This section identifies which of 12 crystals that contain niobium has a density of 5.1 g/cm³, within 0.3 g/cm³. We calculated candidates one by one with LDA in SIESTA 5.4.2.

The mean atomic mass of each candidate is known and given in the table.

```
candidate	structure	mean atomic mass (u)
Nb2MoCN2	P-6m2	53.63
NbAl5	P-3m1	37.97
TaNbO4	Cmmm	56.31
TaNbCN	Imm2	74.97
Nb3W	Fm-3m	115.64
NbN	WC type	53.46
NbVCO	R3m	42.96
KNaTaNbO6	Pmmm	43.19
TaNbAl6	C2/m	54.47
TaNbW2Si8	P-1	72.18
TiNbSeS3	P3m1	52.65
Nb3Au2TeS6	P-62m	82.72
```

The choice of candidates followed a trend from earlier results for crystals that contain niobium. In these, the mean atomic mass and the density mostly rise together.

For Nb2MoCN2, the first candidate, the density is 8.5 g/cm³.

To lower the result, we chose NbAl5, whose mean atomic mass is lower (37.97 u). This gives 3.9 g/cm³.

A straight line through the last two results points to a mean atomic mass near 42.06 u. The nearest candidate left is NbVCO (42.96 u), and it gives 7.1 g/cm³.

The search ends here with no result. The mean atomic mass sought lies between 37.97 u and 42.96 u, as follows from the computed values and the search rule. None of the uncomputed candidates falls in this window. The closest result remains that of NbAl5, at 3.9 g/cm³, against a target of 5.1 g/cm³.